The question addressed here is at which biaxial strain in the (010) plane the volume per atom of Nb4AsP3 (C2) reaches 16.716 Å³, within 0.030 Å³, and calculations with UPET 0.3.1 at the PET-MAD-S 1.6 level are used to answer it. It should be kept in mind that the available settings are limited to -2, -1, 0, +1 and +2 %.

The first run, at 0 %, gives 16.377 Å³. The result so far was too low, and since stretching a crystal usually gives it more volume, the next run used +1 %, which gave 16.553 Å³. A straight line through the last two runs reaches the target at about +1.9 %, and the nearest available setting, +2 %, gives 16.726 Å³. Since this meets the target of 16.716 Å³ within the tolerance, the search ended here, having required three runs in all.

Each of the calculations discussed above is listed in the table that follows, in the order in which it was run.

<table>
<tr><th>strain (%)</th><th>volume per atom (Å³)</th></tr>
<tr><td>0</td><td>16.377</td></tr>
<tr><td>1</td><td>16.553</td></tr>
<tr><td>2</td><td>16.726</td></tr>
</table>